## Sc2Se3 (Pnma): determination of the biaxial strain in the (100) plane that yields a target mean nearest-neighbour distance

This section describes a search for the biaxial strain in the (100) plane that brings the mean nearest-neighbour distance of Sc2Se3 (Pnma) to 2.734 Å, with a tolerance of 0.002 Å. All runs use PET-OMat-S in UPET. No setting other than -2, -1, 0, +1 and +2 % can be used in a run.

At 0 %, a value of 2.763 Å is obtained in the first run. The next setting is −1 %, since the value so far is too high and stretching a crystal usually moves its atoms apart. The run with −1 % returns 2.750 Å. The last two runs are joined by a straight line, which meets the target at roughly −2.2 %. A run at −2 %, the nearest available setting, yields 2.733 Å. This is within the tolerance around the target of 2.734 Å, and the search is ended after three runs.